### Setting the strain along [11-20] under uniaxial stress to get the target volume per atom for GeBi2Sb2Te7 (P-3m1)

To see where the volume per atom of GeBi2Sb2Te7 (P-3m1) comes to 32.30 Å³ within 0.01 Å³, I varied the strain along [11-20] under uniaxial stress and calculated each case with rev-vdW-DF2 in VASP. Runs are possible only at -2.25, -1.5, -0.75 and 0 %.

My first run, at −2.25 %, gave 32.21 Å³. The value so far was too low. Since stretching a crystal usually gives it more volume, I knew which side to go to, and the next run at −1.5 % gave 32.30 Å³. Close enough to the target, so I stopped here.